The target is a band gap of 1.74 eV for Si (P6_3/mmc), within 0.05 eV. I varied the thickness of a hydrogen-capped film with (10-11) faces and calculated each setting with LDA in GPAW with local orbitals. I took structures that had already been relaxed with HSE06. I can only run it at 4.4, 7.3, 10.3 and 13.2 Å.

The first run, at 7.3 Å, gives 1.09 eV. This is too low. I needed a second point to see the direction. At 13.2 Å I get 0.73 eV. The last step moved the result away from the target. 4.4 Å, on the opposite side, gives 1.77 eV. This one is within the tolerance. The search is finished.